## Identification among crystals of space group I-4m2 that contain nitrogen of a crystal with a given elastic constant C33

This entry records the search for a crystal, among 11 crystals of space group I-4m2 that contain nitrogen, with an elastic constant C33 of 268.59 GPa, within 10.00 GPa. The elastic constant C33 is calculated with PET-OMAD-S in UPET 0.3.1, one candidate at a time. The following table lists the mean nearest-neighbour distance of the candidates, taken from previous calculations.

```
candidate     mean nearest-neighbour distance (Å)
AlCu2IN2                                     2.13
ScAl2Ga4AsN8                                 1.94
B3AsN2                                       1.69
HfMoN                                        2.11
Sc2AlGa2N5                                   1.98
In3AsN2                                      2.26
Al3AsN2                                      2.02
B7PN6                                        1.59
La3Ge2N3O4                                   2.11
Ga3AsN2                                      2.06
Al2InAsN2                                    2.07
```

For crystals of space group I-4m2 that contain nitrogen, previous results show a tendency for the elastic constant C33 to be lower where the mean nearest-neighbour distance is larger. This is used to guide the search. The initial calculation, for Al3AsN2, returns 177.50 GPa. With the value too low, ScAl2Ga4AsN8 is chosen next for its smaller mean nearest-neighbour distance of 1.94 Å. The calculation returns 218.68 GPa. This lies below the target. With its smaller mean nearest-neighbour distance of 1.69 Å, B3AsN2 is calculated next and gives 518.84 GPa. After three runs, the search is closed without a result. The rule used to select candidates, taken together with the values already computed, places the required mean nearest-neighbour distance between 1.69 Å and 1.94 Å. No untried candidate lies in this range. Of the crystals examined, ScAl2Ga4AsN8 came nearest, with 218.68 GPa.